This page tracks a search through 16 crystals that contain tellurium for a formation energy of −0.8217 eV/atom within 0.0300 eV/atom, with each candidate calculated separately in GPAW at the PBEsol level. The following table lists the mean atomic mass of all candidates, which is already available.

| candidate | structure | mean atomic mass (u) |
|---|---|---|
| Al2Te3 | Cc | 87.4 |
| Ge2Sb2Te3S2 | Cm | 92.9 |
| Ge2SnTe3 | P3m1 | 107.8 |
| ZnHg3Te2Se2 | Pm | 135.0 |
| Mg3ZnTe4 | P-43m | 81.1 |
| Hg2PbTe2S | P3m1 | 149.3 |
| GePbTeS | R3m | 109.9 |
| Co3TeO6 | R-3 | 40.0 |
| Ge6Te3Se2S | C2/m | 84.0 |
| Cd3TeSeS | Pmm2 | 96.0 |
| Bi2AsTe3 | P-3m1 | 145.9 |
| Zn4Be2Te3Se3 | Cm | 74.9 |
| Ge3Sb2Te3Se3 | C2/m | 98.3 |
| GeSnBi2Te5 | P1 | 138.6 |
| RbHfAgTe3 | P2_1/m | 125.8 |
| Au2PTe3I2 | Pm | 132.7 |

The choice is guided by a pattern seen in earlier results for crystals that contain tellurium: a higher mean atomic mass mostly comes with a higher formation energy. Starting with Ge2SnTe3, the formation energy is −0.1537 eV/atom. That is too high, so a crystal with a lower mean atomic mass is next: Zn4Be2Te3Se3, whose mean atomic mass is 74.9 u. It gives −0.4991 eV/atom. A linear estimate based on the last two results points to a mean atomic mass of about 44.2 u. Among the candidates still open, Co3TeO6 (40.0 u) is nearest, giving −0.8050 eV/atom. This crystal therefore fulfils the search, which ends after three runs.